### Biaxial strain in the plane normal to [001] required for a given pressure in K2PtC2 (P-3m1)

Calculations with PBE in the unnamed plane-wave code locate the biaxial strain in the plane normal to [001] that brings the pressure of K2PtC2 (P-3m1) to 0.58 GPa, within 0.04 GPa. Values exist only at -4.62, -2.29, -1.77 and -1.53 %, with no intermediate settings.

The search starts at -2.29 %, with 0.91 GPa. It is known that stretching a crystal lowers the pressure in it. As the value obtained so far is too high, -1.77 % is chosen next and yields 0.69 GPa. A linear estimate places the target at about -1.51 %. The run at the nearest setting, -1.53 %, yields 0.59 GPa. This is within the tolerance of the target, and the search ends.

The table below gives every run in sequence.

```
strain (%)  pressure (GPa)
-2.29                 0.91
-1.77                 0.69
-1.53                 0.59
```